Which share of Ta replaced by Zr gives TaSi2 (Fddd) the lattice parameter a I want

At which share of Ta replaced by Zr does the lattice parameter a of TaSi2 (Fddd) reach 4.8106 Å, within 0.0040 Å? I answered this with r2SCAN calculations in the unnamed plane-wave code. I have 0, 6.25, 12.5 and 25 % to choose from when setting up runs, and nothing in between.

First run: 6.25 %, result 4.7885 Å. That is too low, and one run does not show which way to go, so I tried 0 %. It gives 4.7687 Å. A straight line through the last two runs reaches the target at about 13.2 %. The nearest setting available is 12.5 %, which gives 4.8106 Å. This meets the target of 4.8106 Å within the tolerance, and I stopped after three runs.

Below is the full list of runs, in the same order as I carried them out.

| share replaced (%) | a (Å) |
|---|---|
| 6.25 | 4.7885 |
| 0 | 4.7687 |
| 12.5 | 4.8106 |